The question here concerns TiSnPb2O6 (Fm-3m): for what biaxial strain in the (001) plane is its density equal to 8.66 g/cm³, within 0.02 g/cm³? I address it with PBEsol, as implemented in VASP. The available data are limited to the settings 0, +0.75, +1.5 and +2.25 %.

A first calculation at 0 % yields 8.79 g/cm³.

It is known that stretching a crystal usually lowers its density. With the current value too high, this points me towards +0.75 %, where the result is 8.71 g/cm³.

Drawing a straight line through the two most recent points, I expect the target at about +1.22 %. The nearest setting I can use is +1.5 %, giving 8.63 g/cm³.

The search ends without a setting that satisfies the tolerance. I find the target of 8.66 g/cm³ enclosed by the results of the neighbouring settings +0.75 % and +1.5 %, yet both miss it by too much. The closest result is 8.63 g/cm³, for +1.5 %. Interpolating linearly between the two, I estimate that the target would be reached at about +1.22 %.